### Picking one of the crystals of three elements by its minimum direct gap

Here is the question. Which of these 12 crystals of three elements has a minimum direct gap of 1.308 eV, within 0.070 eV? We calculate the minimum direct gap one candidate at a time, with rSCAN in VASP 6.6.1. One point on the geometry. The structures come from an earlier relaxation with r2SCAN. The mean atomic mass is available for all candidates. Here are the values:

```
candidate   structure  mean atomic mass (u)
ZrTiO4           Pmmm                 33.85
ZnCdTe2        Pmn2_1                108.25
Na2TaO3          C2/m                 45.82
Ta2Nb4Se15         Cm                 91.34
BaBiO3           C2/m                 78.86
Si2SnN4        P2_1/m                 32.99
Al4As3P            Cm                 45.46
TaNbO5             Pm                 50.55
B7Sb3P4           R3m                 40.35
Zn5HgTe6           Pm                107.76
K2CO3            C2/c                 23.03
NaBiS2           R-3m                 74.02
```

For crystals of three elements, a higher mean atomic mass mostly goes with a smaller minimum direct gap. That is what earlier results show. So it guides which candidate we pick. First up is Al4As3P, which gives 2.157 eV. That is too high. So we want a crystal whose mean atomic mass is higher. We take BaBiO3, with a mean atomic mass of 78.86 u. It gives 1.249 eV. That is close enough to the target. This crystal is the one, and it took two runs to find.